Which pressure brings the band gap of CsPbHCO3 (P-6m2) to 2.702 eV, give or take 0.030 eV? The calculations below, done with GLLB-SC in GPAW, settle it. The crystal structures had been relaxed with r2SCAN before these calculations. The available runs are at 0, 1.5, 3 and 4.5 GPa, and computing at any other setting was not possible.

A first run at 0 GPa yields 2.943 eV.

With the first run at the end of the range already too high, the search could only move one way. Running 1.5 GPa gave 2.792 eV.

The last two results, joined by a straight line, hit the target at roughly 2.4 GPa. So next is 3 GPa, giving 2.651 eV.

The search ends without a match. Results for 1.5 GPa and 3 GPa bracket 2.702 eV, yet both miss the tolerance. Of the two, 3 GPa is closer (2.651 eV). A linear estimate puts the target at about 2.5 GPa.